## Target mean nearest-neighbour distance for Pb (fcc): a search over pressure

This workflow looks for the pressure that brings the mean nearest-neighbour distance of Pb (fcc) to 3.46 Å, allowing a deviation of 0.01 Å, and answers the question with PBEsol calculations in GPAW 26.7.0. Calculations are limited to a fixed set of settings, namely 0, 1, 2 and 3 GPa.

A first calculation at 0 GPa yields 3.48 Å. It is known that pressure usually brings the atoms closer together. With the value so far too high, the workflow continues on the side this indicates and calculates 1 GPa, which yields 3.46 Å. The value is close enough to the target, and the workflow ends the search at this point.